Dependence of the uniaxial stress of NbB2 (P6/mmm) on strain along [11-20] under uniaxial stress

This entry determines the strain along [11-20] under uniaxial stress at which the uniaxial stress of NbB2 (P6/mmm) reaches -5.4 GPa, within 1.0 GPa, using PBEsol calculations in VASP. Runs exist for -2, -1, +1 and +2 % only.

Starting at +1 % yields 5.3 GPa. At this point the value is too high. From physics, more stretching needs more tensile stress, so -2 % comes next, with a result of -11.2 GPa.

Drawing a straight line through the two latest results puts the target near -0.9 %. At -1 %, the nearest setting, the result is -5.5 GPa. That result meets the target of -5.4 GPa within the tolerance, so no further runs are needed.